## Setting the band gap of BN (Fmm2) by means of the number of layers

I searched for the number of layers at which the calculated band gap of BN (Fmm2) equals 3.69 eV within 0.05 eV. All runs used PBE in GPAW 26.7.0. I took the structures from an earlier relaxation with rev-vdW-DF2. Only a fixed set of settings could be run, namely 1, 2, 3 and 4 layers.

I began at 3 layers, which gave 3.85 eV. Too high a value and no indication of direction led to a second run, at 1 layer, which yielded 4.67 eV. That step took the value away from the target. The next run was at 4 layers, on the opposite side, and gave 3.71 eV. With this value inside the tolerance, I ended the search, having made three runs.